The search covers 9 films with (0001) faces and looks for a work function of 3.471 eV, allowing 0.040 eV. Candidates are calculated singly with PBE, using GPAW.

The table below lists the mean nearest-neighbour distance of each candidate, as known from earlier calculations.

| candidate | crystal structure | film | mean nearest-neighbour distance (Å) |
|---|---|---|---|
| Ru(0001) | – | 11 Å, Ru at the surface | 2.6104 |
| Sc2Hf3Ta3(0001) | – | 10 Å, Ta at the surface | 2.8863 |
| Pd(0001) | hcp | 6.8 Å | 2.7654 |
| MoSi2(0001) | P6_222 | 11.0 Å | 2.5090 |
| Nb3Te4(0001) | P6_3/m | 3.7 Å | 2.7353 |
| In3Cd(0001) | P6_3/mmc | 13.5 Å | 3.2990 |
| Hf3Sb(0001) | P6_3/mmc | 10.3 Å | 3.0249 |
| Sc(0001) | hcp | 10.3 Å | 3.1511 |
| TaSiGe(0001) | P3_212 | 8.9 Å | 2.6031 |

Since, among films with (0001) faces, the work function has mostly been smaller where the mean nearest-neighbour distance is larger, the workflow takes this into account when choosing the next candidate.

For Nb3Te4(0001), the first crystal calculated, the work function is 4.272 eV. Since the result lies above the target, a crystal with a larger mean nearest-neighbour distance is taken next: Sc(0001), at 3.1511 Å, which gives 3.458 eV. This crystal is therefore the one the search was looking for, and the search ends after two runs.